At which biaxial strain in the (010) plane does VWO4 (P2_1/c) have a density of 7.452 g/cm³, to within 0.010 g/cm³? Calculations with PBE in VASP 6.6.1 are used to answer this. For now, the runs are limited to the settings -1.6, -0.8, 0, +0.8 and +1.6 %.

At 0 %, the first result is 7.503 g/cm³.
Our value at this stage is too high, and stretching a crystal usually lowers its density. The next setting is therefore +0.8 %, with a result of 7.454 g/cm³.
That is close enough to 7.452 g/cm³, and the search stops after two runs.